### A crystal with a chosen elastic constant C11 among crystals of space group R-3m that contain oxygen

The task is to find which of 11 crystals of space group R-3m that contain oxygen has an elastic constant C11 of 179.3 GPa, to within 6.0 GPa. We work through the candidates one by one. The calculations use PET-MAD-S 1.6 in UPET 0.3.1.

The following table gives the volume per atom of every candidate, taken from earlier calculations.

\begin{tabular}{lr}
\hline
candidate & volume per atom (Å³) \\
\hline
MoGeO2 & 11.71 \\
Mo2P2O & 18.11 \\
PtSnO2 & 14.43 \\
GaCuO2 & 10.91 \\
GaAgO2 & 11.98 \\
InCuO2 & 13.65 \\
Ba2AuClO2 & 26.19 \\
Ra2SrP2O8 & 15.21 \\
Sr3P2O8 & 12.76 \\
CuScO2 & 12.70 \\
Sr3V2O8 & 14.04 \\
\hline
\end{tabular}

I used a trend from earlier results for crystals of space group R-3m that contain oxygen. In these, a larger volume per atom mostly comes with a lower elastic constant C11. Our first candidate is CuScO2, with a calculated elastic constant C11 of 215.0 GPa. The result is above the target. The next candidate should have a larger volume per atom. We choose Ra2SrP2O8, at 15.21 Å³. It gives 99.8 GPa. A linear estimate from the last two results gives a volume per atom of about 13.48 Å³. InCuO2 is the closest of the remaining candidates, with 13.65 Å³. It gives 177.2 GPa. This is within the tolerance. So this crystal is the one, found after three runs.